Finding a crystal with a given density of states near the Fermi level among crystals of space group I4_1md

The target is a density of states near the Fermi level of 0.66 states/eV per atom, with a tolerance of 0.02 states/eV per atom. There are 8 crystals of space group I4_1md to choose from. We calculate them one at a time, with PBE in SIESTA 5.4.2. Earlier calculations give the volume per atom of each candidate. The table below lists these values.

| candidate | volume per atom (Å³) |
|---|---|
| TiNbCN | 10.57 |
| TaGe | 18.25 |
| ZrNbCN | 11.86 |
| WMoN | 12.22 |
| MoAs | 16.65 |
| WP | 14.75 |
| WAs | 16.79 |
| LaInSb | 32.00 |

The volume per atom is a good guide here. For crystals of space group I4_1md, earlier results show that a larger volume per atom mostly means a higher density of states near the Fermi level. We choose candidates with this in mind.

First we calculate TaGe. The result is 0.89 states/eV per atom.

The value lies above the target. The next candidate should have a smaller volume per atom. TiNbCN has 10.57 Å³, and it gives 0.35 states/eV per atom.

By a straight line through the last two points, the target lies near 14.98 Å³ in volume per atom. WP (14.75 Å³) is nearest and gives 0.55 states/eV per atom.

A straight line through the last two results puts the target at a volume per atom of about 17.05 Å³. Of the remaining candidates, WAs comes nearest (16.79 Å³), and it gives 0.67 states/eV per atom.

That is a match. The crystal meets the target of 0.66 states/eV per atom, and the search ends after four runs.